The aim here is to find the pressure that gives SiC (wurtzite) a lattice parameter a of 3.05 Å, within 0.01 Å. I ran the calculations with PBEsol in Quantum ESPRESSO. Runs can be done at 0, 5, 10 and 15 GPa and at no other setting.

My first run was at 0 GPa. It gave 3.08 Å.

At this point the result was too high. It is known that pressure usually shortens the lattice parameters, and that told me which side to search on. The next setting was 5 GPa, with a result of 3.05 Å.

Since this lies within the tolerance, no further runs were needed. The search took two runs in total.